**Reaching a target strain normal to the plane in Si3Ge (P-4m2) by adjusting the biaxial strain in the (100) plane**

The target is a strain normal to the plane of -1.1 % for Si3Ge (P-4m2), with a tolerance of 0.1 %. Runs with r2SCAN in VASP 6.6.1 are made at different values of the biaxial strain in the (100) plane until it is met. No settings other than -3, -1.5, +1.5 and +3 % can be run.

Starting at +1.5 %, the calculation returns -0.6 %. So far the value is too high. The relevant fact is that a crystal that is stretched in a plane usually gets thinner across it. Accordingly, +3 % is tried next. Its result is -1.2 %. The target of -1.1 % is thus met within the tolerance. The search ends after two runs.